For AlBSb2 (R3m), the biaxial strain in the (0001) plane is sought at which the volume per atom equals 23.90 Å³ to within 0.04 Å³. The runs were made in the unnamed code with r2SCAN. The choice of setting is confined to -1, -0.5, 0, +0.5 and +1 %, as runs cannot be performed anywhere else.

A first run was made at +1 %, giving 24.12 Å³.

With the value so far being too high, the search is moved towards 0 %, because stretching a crystal usually gives it more volume. This run gives 23.74 Å³.

Drawing a straight line through the last two results gives about +0.42 % for the target. At +0.5 %, the nearest setting available, 23.93 Å³ was found.

This agrees with the target of 23.90 Å³ within the tolerance. The search is therefore completed, after three runs.

All runs described above are listed below in the order in which they were carried out.

```
strain (%)  volume per atom (Å³)
1                          24.12
0                          23.74
0.5                        23.93
```